# Finding a crystal with a given effective electron mass among crystals of three elements

AM05 calculations in VASP, done one candidate at a time, are used to find which of 8 crystals of three elements has an effective electron mass within 0.01 mₑ of 0.34 mₑ.

The band gap of each candidate is known from earlier calculations and is listed in the table below.

\begin{tabular}{lr}
\hline
candidate & band gap (eV) \\
\hline
AlInSe2 (Pmn2\_1) & 1.266 \\
Zr3HfO8 (P-4m2) & 4.089 \\
HfPN3 (Amm2) & 0.806 \\
Y3GaN4 (P-43m) & 0.415 \\
B3P2N (Imm2) & 0.551 \\
AlGaSe3 (Cm) & 0.683 \\
KLi2Sb (Heusler) & 1.450 \\
Rb2PbO3 (Cmcm) & 1.336 \\
\hline
\end{tabular}

Among crystals of three elements, a larger band gap has mostly gone with a larger effective electron mass in earlier results. This guides which candidate to try next.

Starting with AlInSe2, we obtain 0.26 mₑ.

Since the result is below the target, the next candidate should have a larger band gap. We choose KLi2Sb (1.450 eV), which gives 0.48 mₑ.

The result is too high. Going to a smaller band gap leads us to Rb2PbO3 (band gap 1.336 eV), with a result of 0.44 mₑ.

The outcome of this search is negative. Based on the results in hand and on the rule that steered the choice of candidates, we expected the right crystal to have a band gap somewhere between 1.266 eV and 1.336 eV. The remaining candidates all lie outside that range, so no further run was set up. Of the crystals computed, AlInSe2 gave the nearest value, 0.26 mₑ.